**Worked example: tuning the band gap of NbFeSb (half-Heusler) through the strain along [001] under uniaxial stress**

Problem: at which strain along [001] under uniaxial stress does the band gap of NbFeSb (half-Heusler) reach 0.36 eV, within 0.01 eV? We answer this with G0W0@PBEsol calculations in VASP. All geometries come from an earlier relaxation with PBEsol. Calculations are available only at the following settings: 0, +1.5, +3 and +4.5 %.

The first run, at +3 %, gives 0.29 eV. The value is too low, but one result does not show the direction. A second run at +4.5 % gives 0.27 eV. The value moved away from the target. Going to the other side, to +1.5 %, yields 0.33 eV. Next, a straight line through the two latest points suggests about 0.0 %. The nearest available choice, 0 %, yields 0.36 eV. We have reached the target of 0.36 eV within the tolerance, so we stop.

Below, the runs just described are set out in the order they were performed.

```
strain (%)	band gap (eV)
3	0.29
4.5	0.27
1.5	0.33
0	0.36
```